## Crystals that contain germanium: finding a crystal by its minimum direct gap

We have 15 crystals that contain germanium. We want one whose minimum direct gap is 3.718 eV, give or take 0.200 eV. Candidates are calculated one by one with PBE in CP2K. The calculations used structures already relaxed with a different method, PBEsol. The mean atomic mass of each candidate is known in advance. Here it is.

```
candidate              mean atomic mass (u)
GeSb2O5 (Cmc2_1)                      49.52
SiGeN2O (Cc)                          28.95
Ge2SnN4 (Cc)                          45.71
Li4Ti2SiGeO10 (P-4m2)                 21.34
Ga2SiGeO7 (Cm)                        32.01
GePbTeS (R3m)                        109.87
Si2GeSnO8 (Pm)                        31.29
SiGe2CN4O2 (P1)                       27.34
HfGeO4 (I4_1/a)                       52.52
Si3GeO8 (P-4)                         23.74
GeSnO4 (Pmmm)                         42.56
HfGe5N8 (R-3m)                        46.69
Sc2GeTe2S2 (I-4m2)                    68.84
Mg2GeSnN4 (Pc)                        37.00
Si3Ge3Sn2 (Cm)                        67.45
```

Earlier results for crystals that contain germanium show a pattern. Those with a higher mean atomic mass mostly have a smaller minimum direct gap. This guides our choice.

1. Start with GeSnO4. The calculated minimum direct gap is 0.587 eV.
2. That is too low. So we pick a crystal with a lower mean atomic mass: Li4Ti2SiGeO10, whose mean atomic mass is 21.34 u. It gives 3.796 eV.

The search ends here. This crystal is the one.